**Matching a desired volume per atom within crystals that contain scandium**

We search 12 crystals that contain scandium for a volume per atom of 19.722 Å³ within 0.400 Å³. The volume per atom of each candidate is calculated separately with r2SCAN+SOC in the unnamed plane-wave code.

For all candidates, the mean atomic mass is known in advance, as listed below.

\begin{tabular}{lr}
\hline
candidate & mean atomic mass (u) \\
\hline
Sc3GaN4 (Cmmm) & 33 \\
ScTaS2 (P-6m2) & 73 \\
CuScO2 (R-3m) & 35 \\
YSc2N3 (P2\_1/m) & 37 \\
La3ScO (Pm-3m) & 96 \\
ScGa3N4 (P-43m) & 39 \\
ScP (rock salt) & 38 \\
ScSi2 (Cmcm) & 34 \\
Sc3Ga5N8 (P3m1) & 37 \\
Sc2C (Fd-3m) & 34 \\
Sc2GaC (P6\_3/mmc) & 43 \\
ScGa2BN4 (P3m1) & 31 \\
\hline
\end{tabular}

Earlier results for crystals that contain scandium show that those with a higher mean atomic mass mostly have a larger volume per atom. This guides the choice among the candidates.

The search starts with CuScO2, which gives 12.710 Å³. Since the value is too low, ScTaS2 is taken next for its higher mean atomic mass of 73 u. The result is 19.966 Å³. The result agrees with the target of 19.722 Å³ within the tolerance. This crystal is the one looked for.